For a set of 14 crystals of four elements, a candidate with a band gap of 1.59 eV, within 0.10 eV, was sought. The calculations were performed with GPAW and PBE, one candidate at a time. Prior to these calculations, all structures were relaxed at the PBEsol level. The following table gives the known mean atomic mass for each candidate.

```
candidate,structure,mean atomic mass (u)
GaIn4As2P3,Cm,77
Mg2HfSiAs4,I-4,69
HfSiGe2O8,Pmmm,40
TiZnCu2S4,I-42m,46
Na2Mg2SbAs,Pmma,49
MgZnCd2Te4,P3m1,103
MnSnSbN,P3m1,77
AlGaTlP3,Imm2,66
ZnAu2SnTe4,I-42m,136
LaRe2SiC,Cmcm,110
GaInB2N4,I-4,33
Cs2LiInCl6,P4/mmm,60
AlFeSb2O6,C2/m,42
Na4CrSO8,Amm2,22
```

Among crystals of four elements, a higher mean atomic mass has been found in earlier results to go mostly with a smaller band gap, and the selection was guided accordingly.

The search was started with GaIn4As2P3, giving 0.00 eV. The value being below the target, the next candidate was Na4CrSO8, which has a lower mean atomic mass (22 u). It gave 2.76 eV. According to a linear estimate, the target corresponded to a mean atomic mass of about 45 u. The next candidate was TiZnCu2S4 (46 u), which gave 0.63 eV. A straight line through the last two results put the target at a mean atomic mass of about 35 u. Of the candidates left, GaInB2N4 came nearest, at 33 u, and gave 2.81 eV. Fitting a straight line to the last two results pointed to a mean atomic mass of about 40 u. Next was HfSiGe2O8, with 40 u, the nearest available. Result: 1.60 eV. Since this result lies within the tolerance, the search was concluded with this crystal.